Screening of crystals that contain aluminium for a target value of minimum direct gap

This search concerns 12 crystals that contain aluminium, of which one with a minimum direct gap within 0.200 eV of 3.634 eV is to be found. Each candidate is evaluated separately in GPAW with HSE06@PBE. The crystal structures used here had previously been relaxed with r2SCAN. The table below lists the candidates together with their mean atomic mass, which is available beforehand.

| candidate | structure | mean atomic mass (u) |
|---|---|---|
| YAlGa2N4 | I-4 | 39 |
| AlGa5P6 | C222 | 47 |
| AlHO2 | Pa-3 | 15 |
| MgZrAl2O6 | P4/mmm | 27 |
| SrAl2Se4 | Cccm | 65 |
| Al4SbAs3 | Amm2 | 57 |
| AlGaIn3As3P2 | Cm | 73 |
| AlIn2P3 | Imm2 | 58 |
| Al2Ga3InP6 | Cm | 47 |
| AlGa2SbAs2 | Cm | 73 |
| Al2O3 | R-3c | 20 |
| AlGaInN3 | Cm | 42 |

Among crystals that contain aluminium, a higher mean atomic mass has mostly been found together with a smaller minimum direct gap in earlier results, and the search is guided accordingly.

1. A first calculation for AlGa2SbAs2 gave a minimum direct gap of 1.253 eV.
2. To bring the value up, the next pick had a lower mean atomic mass. It was Al4SbAs3, whose mean atomic mass was 57 u, and the result was 1.394 eV.
3. As the last result is too low, AlGaInN3, with a lower mean atomic mass (42 u), was calculated next and gave 2.404 eV.
4. A straight line through the last two results put the target at a mean atomic mass of about 24 u. Of the remaining candidates, MgZrAl2O6 came nearest (27 u) and gave 4.685 eV.
5. Joining the last two results by a straight line, the target corresponds to a mean atomic mass of approximately 34 u. The calculation for YAlGa2N4, the nearest remaining candidate at 39 u, gave 3.707 eV.

This crystal reproduces 3.634 eV within the tolerance and is therefore the one that was looked for.